This search looks for the biaxial strain in the (001) plane that gives LiNbO3 (C2/m) a minimum direct gap of 3.782 eV, within 0.004 eV. Each run is a calculation with PBE in Quantum ESPRESSO 7.5. Runs were possible at a fixed set of values, namely -1, 0, +1 and +2 %.

A first run at 0 % returns 3.772 eV.

Too low, then. One point alone does not reveal the direction, so the next run is at +2 %. It returns 3.620 eV.

That step moved away from the target. The next run goes to the other side, at -1 %. The result is 3.781 eV.

This result is close enough to the target of 3.782 eV. The search is over after three runs.